This part looks for the strain along [010] under uniaxial stress that gives Sc2GeTe3Se (Imm2) a density of 5.62 g/cm³, within 0.01 g/cm³. All runs use PBEsol in GPAW 26.7.0. We can only run the calculation at -1.6, -0.8, 0, +0.8 and +1.6 %.

To begin with, we calculate at 0 % and get 5.55 g/cm³.
So far the result is too low. We know that stretching a crystal usually lowers its density, and that points the search toward −0.8 %. The run with −0.8 % gave 5.58 g/cm³.
A straight line through the last two runs reaches the target at about −1.87 %. The nearest available setting is −1.6 %, which gives 5.62 g/cm³.
That is inside the tolerance for a target of 5.62 g/cm³, so we stop after three runs.